## Elastic constant C11 across crystals of space group P-6m2: locating a target value

The search covers 12 crystals of space group P-6m2, looking for an elastic constant C11 of 666.34 GPa with a tolerance of 20.00 GPa. Each candidate is calculated separately with r2SCAN in the unnamed plane-wave code.

Earlier calculations give the mean nearest-neighbour distance of each candidate, listed in the table below.

```
candidate  mean nearest-neighbour distance (Å)
NbAlWC                                   2.308
BaAlGa                                   2.942
TaNb3N4                                  2.206
LiIn2TlC2                                2.239
TaNb2P3                                  2.539
Al3Cd                                    2.833
WMo3N4                                   2.160
NbW2C3                                   2.201
K2ZnCdSb2                                3.055
InAg2Au                                  2.898
Mo2SbP                                   2.532
W2SiGe                                   2.521
```

For crystals of space group P-6m2, earlier results link a larger mean nearest-neighbour distance with a lower elastic constant C11 in most cases, which indicates where to look next.

1. Calculation starts with NbW2C3, whose elastic constant C11 comes out at 620.28 GPa.
2. The next candidate, WMo3N4, has a smaller mean nearest-neighbour distance of 2.160 Å, chosen because the last result was too low. Its result is 662.40 GPa.

With this result the crystal sought is found, and no further candidates are examined.